The question was at which share of Ni replaced by Ir the entropy at 298 K of NiSi2 (fluorite) would come to 23.05 J/(K·mol of atoms), with a tolerance of 0.20 J/(K·mol of atoms). Calculations with PET-OMAD-S in UPET 0.3.1 were used to answer it. Runs could be carried out only at 0, 25, 50 and 75 %.

We started at 0 %, which gave 21.39 J/(K·mol of atoms). The opening run sat at one end of the range of settings, and its result was too low. That left settings on one side only, and the run at 25 % that followed gave 21.85 J/(K·mol of atoms). A linear estimate from the last two runs put the target at about 90 %, so we ran at 75 %, the closest setting available. It gave 24.52 J/(K·mol of atoms). Drawing a straight line through the last two results gave about 47 % for the target. The run at 50 %, the nearest possible setting, gave 23.02 J/(K·mol of atoms). That result was close enough to 23.05 J/(K·mol of atoms), so the search stopped after four runs.